Which of 11 crystals of space group P3m1 that contain sulfur has a minimum direct gap of 1.006 eV, within 0.070 eV? The minimum direct gap is calculated for one candidate at a time. The calculations use LDA in CP2K 2026.2. The crystal structures were relaxed beforehand with PBE+D3(BJ).

The table below shows the known mean atomic mass of each candidate.

| candidate | mean atomic mass (u) |
|---|---|
| Ga4TeSe2S | 74.6 |
| Mo4Se7S | 80.7 |
| Al4TeSe2S | 53.2 |
| Al2SeS | 41.2 |
| Ga3InSe3S | 74.1 |
| Al8Se5S3 | 44.2 |
| Al3Ga5Se6S2 | 60.5 |
| Ga8Se7S | 71.4 |
| Sn5Se9S | 89.1 |
| Mo2Te2SeS | 93.0 |
| In8Se5S3 | 88.1 |

Earlier results for crystals of space group P3m1 that contain sulfur show a trend. Those with a higher mean atomic mass mostly have a smaller minimum direct gap. This guides the choice.

First comes Al2SeS. Its result is 2.122 eV.

Too high. The next candidate needs a higher mean atomic mass. That is Ga8Se7S, at 71.4 u. Its result is 0.553 eV.

Use a straight line through the two latest results. It suggests a mean atomic mass of about 62.7 u. The nearest candidate left is Al3Ga5Se6S2, at 60.5 u. It gives 0.805 eV.

A linear estimate points to a mean atomic mass of roughly 51.8 u. Of the remaining crystals, Al4TeSe2S is closest, with 53.2 u. The calculation gives 1.068 eV.

That is close enough to 1.006 eV. So this crystal is the answer. It took four runs.